Finding the strain along [001] under uniaxial stress that gives TiO2 (I4_1/amd) a chosen minimum direct gap

Calculations with LDA in Quantum ESPRESSO are used to find the strain along [001] under uniaxial stress at which the minimum direct gap of TiO2 (I4_1/amd) comes to 2.39 eV, within 0.01 eV. Runs are possible at -2, -1, 0, +1 and +2 %, and not at any setting in between.

The result of the first run, at 0 %, is 2.43 eV. The value is too high, but one run alone does not show the direction. A run at +2 % follows and gives 2.48 eV. Following a straight line through the last two runs, the target lies near -1.6 %. The next run uses -2 %, the nearest setting, and gives 2.39 eV. Since this falls within the tolerance, the search is complete after three runs.